We run MACE with MACE-MPA-0 on MgTe (wurtzite) and change the pressure until the volume per atom lands on 32.8 Å³, within 0.2 Å³. The settings we can actually compute are 0, 1, 2, 3 and 4 GPa, and that is the full list.

Running first at 3 GPa, we get 32.1 Å³. Right now we are too low. Here the physics helps: pressure lowers the volume per atom. That points us to 2 GPa, which gives 32.8 Å³. We now hit 32.8 Å³ within the tolerance, which finishes the search after two runs.